Finding the thickness of a film with (11-20) faces that gives HfMoN2 (P-6m2) a chosen surface energy

The aim here is to find the thickness of a film with (11-20) faces at which the surface energy of HfMoN2 (P-6m2) reaches 2.07 J/m², to within 0.01 J/m². This was done with calculations using PBE in CP2K 2026.2. For this part of the report, the only settings that could be modelled were 4.4, 5.9, 7.4 and 8.9 Å.

Starting at 7.4 Å gives a value of 2.12 J/m².

The result is too high, and a second point is needed to know which way to go. At 8.9 Å the value is 2.07 J/m². This is within the tolerance, so the search ended here.